# Matching a set density across crystals that contain oxygen

Among 10 crystals that contain oxygen, one with a density of 5.82 g/cm³ is sought. The tolerance is 0.10 g/cm³. Calculations run one by one with VASP 6.6.1 and LAK.

For each candidate, the mean atomic mass is known in advance:

```
candidate,structure,mean atomic mass (u)
ZrAl2PbO6,R32,44.8
BaSrScBiO6,R3,57.5
HfTi2SiO8,Pmmm,35.9
BaZrAl2O6,P4/mmm,37.9
BeSeO4,I-4,25.3
MgZnO2,P3m1,30.4
Ba3Ca3GaBiO2,P-4m2,84.3
KTaO3,cubic perovskite,53.6
TaAlPb2O6,P4/mmm,71.8
CaHfO3,cubic perovskite,53.3
```

Among crystals that contain oxygen, a higher mean atomic mass mostly goes with a higher density. This rule comes from earlier results. It is used to pick the next candidate. The calculation for MgZnO2 comes first. Its density is 4.18 g/cm³. The target is higher. Hence ZrAl2PbO6 is tried, whose mean atomic mass is higher at 44.8 u. Its value is 6.95 g/cm³. The last two results, joined by a straight line, suggest a mean atomic mass of about 38.9 u. Among those left, BaZrAl2O6 (37.9 u) is closest, and it gives 5.87 g/cm³. This crystal is the one that was looked for.